Target: ionisation energy of InP (wurtzite) equal to 5.356 eV (tolerance 0.004 eV). Varied: thickness of a film with (10-10) faces. Method: r2SCAN, the unnamed code. Runs exist for 3.6, 7.1, 10.7 and 14.2 Å only. Other settings are not covered.

The first run, at 7.1 Å, gives 5.405 eV.
Since the result exceeds the target and one run cannot show the trend, 3.6 Å is tried next. Result: 5.494 eV.
Since the last step went the wrong way, 10.7 Å is tried on the other side. Result: 5.363 eV.
The value moved toward the target but did not reach it, so 14.2 Å is tried next. It gives 5.354 eV.
The result matches 5.356 eV within the tolerance. The search ends after four runs.